Goal: find which of 11 crystals that contain germanium has a density of 3.65 g/cm³, within 0.20 g/cm³. The density is calculated for one candidate at a time with PBEsol in GPAW 26.7.0. Candidates with their known mean atomic mass:

```
candidate,structure,mean atomic mass (u)
Al2GeSnO6,R3,34
Zr2Si3Ge,C2,57
GeSn2Pb,Pmm2,129
SnGeSiC,Cm,58
Pt4Si3Ge,Cm,117
Si14GeSn,R3,37
Mo2SiGe3,Amm2,73
Ge2SnS6,C2,51
CoRuSiGe,P4mm,65
Ge2BiSb3Se8,C222,97
HfGe2SnO6,P4/m,54
```

Among crystals that contain germanium, a higher mean atomic mass has mostly gone with a higher density in earlier results, so that guides which candidate to try.

The first candidate is CoRuSiGe. Its density comes out as 8.50 g/cm³. The value lies above the target. A lower mean atomic mass is called for, and Si14GeSn, at 37 u, gives 3.22 g/cm³. Since the value is too low, Ge2SnS6 is tried next for its higher mean atomic mass of 51 u. It gives 3.52 g/cm³. Found after three runs: this crystal is within the tolerance of the target value.